Calculations with PBEsol in VASP are used, one candidate at a time, to find which of 9 crystals that contain selenium has a density of 8.617 g/cm³ to within 0.070 g/cm³.

For all candidates, the known mean atomic mass is given in the following table.

```
candidate	mean atomic mass (u)
In3Se (Cu3Au type)	105.9
GeSe (Pnma)	75.8
CdSe (I-4m2)	95.7
Sn3Se (Cu3Au type)	108.8
Nb4GaSe8 (F-43m)	82.5
Cd3Se (I4/mmm)	104.1
SiSe2 (Ibam)	62.0
Cu2ZnSnSe4 (I-4)	78.4
PbSe (Cmcm)	143.1
```

For crystals that contain selenium, earlier results indicate that a higher mean atomic mass usually comes with a higher density. The search uses this as a guide. For Sn3Se, the first candidate, the density comes out as 7.151 g/cm³. Too low a result points to a higher mean atomic mass, and PbSe, at 143.1 u, is calculated next, yielding 8.593 g/cm³. Since the result is close enough to the target of 8.617 g/cm³, this is the crystal sought, found after two runs.